Finding the strain along [010] under uniaxial stress that sets the volume per atom of Ti2Ta3C5 (C2/m)

The target is a volume per atom of 10.73 Å³ for Ti2Ta3C5 (C2/m), within 0.01 Å³. The setting to vary is the strain along [010] under uniaxial stress. Each run uses MACE-MPA-0 in MACE 0.3.16. We can run the calculation at -1.5, -0.75, 0, +0.75 and +1.5 % only.

The first run is at 0 %. It gives 10.78 Å³. The result is too high. Recall that stretching a crystal usually gives it more volume. We therefore try -0.75 % and get 10.72 Å³. The value lies within the tolerance, so we stop. Between the runs, the value would be exactly 10.73 Å³ at about -0.625 %.